In this example, runs with PBEsol in VASP are made at different settings of biaxial strain in its plane until the mean nearest-neighbour distance of WMoTe2S2 (single layer) lies within 0.001 Å of 2.529 Å. Calculations are available only at the following settings: 0, +1, +2 and +4 %.

Starting at 0 %, the calculation gives 2.511 Å. So far the value is too low. It is known that stretching a crystal usually moves its atoms apart. The search therefore moves to +2 %, with the result 2.520 Å.

From a linear estimate based on the last two runs, the target should be reached at roughly +4.0 %. The nearest available setting is +4 %, so the next run is made there. It gives 2.529 Å. Since this value is within the tolerance, no further run is needed. In total, the search took three runs.

All runs described above are collected in the following table in the order of execution.

| strain (%) | mean nearest-neighbour distance (Å) |
|---|---|
| 0 | 2.511 |
| 2 | 2.520 |
| 4 | 2.529 |